At which biaxial strain in the (111) plane does the minimum direct gap of AlSb (zinc blende) equal 1.453 eV, within 0.020 eV? PBEsol calculations in Quantum ESPRESSO are used to answer this. Runs are available at -1.2, 0, +1.2 and +2.4 % and at no intermediate or further settings.

The first run, at +2.4 %, gives 0.986 eV.
With the first run at the edge of the range giving too low a value, the search could only move in one direction. +1.2 % was therefore used next and gave 1.218 eV.
Drawing a straight line through the last two points puts the target near 0.0 %. The run at 0 %, the nearest available setting, gives 1.456 eV.
This is sufficiently close to the target of 1.453 eV, so the search ends after three runs.